**Worked example: a target minimum direct gap among crystals that contain lanthanum**

Problem: 15 crystals that contain lanthanum are candidates for a minimum direct gap of 4.1 eV, within 0.1 eV. We calculate them one by one with PBE in Quantum ESPRESSO 7.5.

From earlier calculations, the candidates have the following values of formation energy.

```
candidate	formation energy (eV/atom)
KLaTi2O6 (P4/mmm)	-3.03
LaScBi2O6 (R3)	-2.28
LaY4N5 (R-3m)	-1.62
La2LuYO6 (Cm)	-3.43
LaScAl2O6 (R32)	-3.17
LaPO4 (Cmcm)	-2.66
LaLuO3 (P2_1/m)	-3.47
LaY2NbO7 (Cmcm)	-3.32
LaAl3O6 (R3)	-2.99
LaTaPb2O6 (Pmm2)	-2.25
NaLaSn2O6 (Fm-3m)	-1.97
LaLuO3 (P-3m1)	-3.42
LaIn3B4O12 (R32)	-2.30
LaTaSi2O8 (I-4)	-2.79
Ba2LaTaO6 (R-3)	-3.08
```

Guide: in earlier results for crystals that contain lanthanum, the minimum direct gap is mostly smaller where the formation energy is higher.

First, LaScAl2O6. Its minimum direct gap comes out as 3.8 eV. This is too low, so a crystal with a lower formation energy comes next: LaY2NbO7, with a formation energy of -3.32 eV/atom. It gives 3.1 eV. LaY2NbO7 goes the wrong way, contrary to the rule of thumb. So formation energy is not the whole story. We go on. To bring the value up, we choose a lower formation energy. LaLuO3 (P2_1/m) has -3.47 eV/atom and gives 4.3 eV. By a straight line through the last two points, the target needs a formation energy near -3.45 eV/atom. La2LuYO6, with -3.43 eV/atom, is closest among the rest and yields 4.1 eV. This is the one looked for. It agrees with 4.1 eV within the tolerance.